Among 15 crystals of three elements, one with a band gap of 0.86 eV to within 0.20 eV is sought. Each candidate in turn is calculated with mBJ in VASP 6.6.1. The geometries come from an earlier relaxation with PBE. For all candidates, the mean atomic mass is known beforehand. It is listed below.

```
candidate         mean atomic mass (u)
In4AsP3 (P-43m)                   78.4
Mg3Al2S6 (Pnnm)                   29.0
CsAlH4 (Pnma)                     27.3
Si2TeS3 (C2)                      46.7
Cs4PbI6 (R-3c)                   136.4
SbAsO5 (C2/c)                     39.5
CdZnS2 (P-4m2)                    60.5
ZnHgSe2 (P6_3mc)                 106.0
Zn3Sn2O5 (Imm2)                   51.4
NaLiC2 (C2/c)                     13.5
Na2SO (P31m)                      23.5
YAgF4 (R-3m)                      45.5
CsAlH4 (Cmc2_1)                   27.3
GeSn2S3 (P-3m1)                   67.7
TaAlO4 (Pbcn)                     45.3
```

Since earlier results for crystals of three elements mostly pair a higher mean atomic mass with a smaller band gap, the candidates are chosen accordingly. The first candidate is Si2TeS3, whose band gap comes out as 2.76 eV. Too high a result calls for a higher mean atomic mass. The choice falls on In4AsP3, whose mean atomic mass is 78.4 u, and it gives 1.11 eV. Since the value is too high, ZnHgSe2 is chosen next for its higher mean atomic mass of 106.0 u. It yields 0.89 eV. The value matches 0.86 eV within the tolerance, so this is the crystal sought.